Which of 10 crystals of space group P-6m2 has a Young's modulus of 73.7 GPa, within 8.0 GPa? We calculate the Young's modulus one candidate at a time with MACE-MPA-0 in MACE. Earlier calculations give the volume per atom of each candidate, as the following table lists.

```
candidate	volume per atom (Å³)
Ti2TaN3	10.2
Al3Cu3Ir2	14.8
La2Be3As4	24.5
TaNbP2	15.5
In2Ni3Sn	17.5
CoNiPd	12.8
TaCrC2	11.6
CoNiRu2	12.5
Fe2SnPb	18.9
MgSnN2	13.2
```

Earlier results on crystals of space group P-6m2 guide the search. In that group, crystals whose volume per atom is larger mostly have a lower Young's modulus.

1. A first calculation for CoNiRu2 yields 319.5 GPa.
2. That is too high, so we take a crystal with a larger volume per atom: La2Be3As4, with 24.5 Å³. It gives 76.0 GPa.

This meets the target 73.7 GPa, so this crystal is the one we look for. The search ends after two runs.